## Search over pressure for a set minimum direct gap of AlB4As2N3 (Cm)

Target: a minimum direct gap of 1.133 eV for AlB4As2N3 (Cm), within 0.010 eV. To get there, the pressure is changed and each run is calculated in CP2K with optB88-vdW. Before these calculations, all structures had been relaxed using r2SCAN+D3(BJ). We can set up runs at 0, 1, 2 and 3 GPa and at no other setting.

Run 1, at 0 GPa, yields 1.419 eV. With the first run at the end of the range and the result too high, the search can only go one way. 1 GPa comes next and gives 1.297 eV. On a linear estimate the target lies at about 2.3 GPa. The closest setting that can be run is 2 GPa: 1.207 eV. A straight line through the last two runs reaches the target at about 2.8 GPa. The nearest available setting is 3 GPa, which gives 1.127 eV. This meets the target of 1.133 eV. Search ends.